We search for the biaxial strain in the (11-20) plane that brings the volume per atom of Au (hcp) to 18.257 Å³ ± 0.010 Å³. All runs use SevenNet-l3i5 in SevenNet. Only the settings -0.5, 0, +0.5 and +1 % can be used.

We start at +0.5 %. The result is 18.233 Å³.
The value so far is too low. Since stretching a crystal usually gives it more volume, the next setting is +1 %. It gives 18.298 Å³.
The results for +0.5 % and +1 % lie on either side of 18.257 Å³. The two settings are neighbours, and both results miss the tolerance. +0.5 % is the closest, with 18.233 Å³. A straight line between the results reaches the target at roughly +0.68 %.